**Tuning the lattice parameter a of LiZnP (half-Heusler) through the pressure**

In this example we search for a value of the pressure. At that value, the lattice parameter a of LiZnP (half-Heusler) should be 5.6018 Å, give or take 0.0100 Å. We use PBEsol in VASP for every run. Keep in mind that only a few settings are available. They are 0, 3, 6, 9 and 12 GPa.

First we try 6 GPa. We obtain 5.5380 Å.

The current value is too low. Here the physics helps, since pressure usually shortens the lattice parameters. The next setting is therefore 3 GPa. It gives 5.6004 Å. That is what we wanted. The target of 5.6018 Å is reached within the tolerance, and the search ends after two runs.